# The Fermi velocity of AlGaCo2 (P4/mmm) as a function of strain along [110] under uniaxial stress

Goal: a Fermi velocity of 2.47 ×10⁵ m/s for AlGaCo2 (P4/mmm), within 0.01 ×10⁵ m/s, by choice of strain along [110] under uniaxial stress. The runs are done with r2SCAN in VASP. The crystal structures were relaxed with PBEsol before these calculations. The choice of settings is limited to 0, +1, +2 and +3 %.

At +2 %, the first calculation yields 2.41 ×10⁵ m/s. Too low, but a single point does not tell the direction. The second run, at 0 %, gives 2.54 ×10⁵ m/s. From the last two runs, a linear estimate gives roughly +1.1 %. The nearest setting is +1 %, with a result of 2.48 ×10⁵ m/s. This falls within the tolerance. The search is complete after three runs.